### BN (R3m): adjusting the pressure to reach a set lattice parameter c

Suppose we need BN (R3m) with a lattice parameter c of 9.87 Å, within 0.20 Å. Which pressure achieves this? Calculations with GFN1-xTB in tblite 0.8.0 will tell. Calculations are available only at the following settings: 0, 1.5, 3 and 4.5 GPa.

A first calculation at 0 GPa returns 10.21 Å. Physics tells us that pressure usually shortens the lattice parameters. With the current value too high, the search moves to 3 GPa, which gives 9.01 Å. From a linear estimate based on the last two results, the target lies near 0.9 GPa. At 1.5 GPa, the closest setting, the result is 9.40 Å. The settings 0 GPa and 1.5 GPa are neighbours, and the target of 9.87 Å lies between their results, yet neither result is close enough. The nearer one is 0 GPa, with 10.21 Å. A straight line between the two results reaches the target at about 0.6 GPa.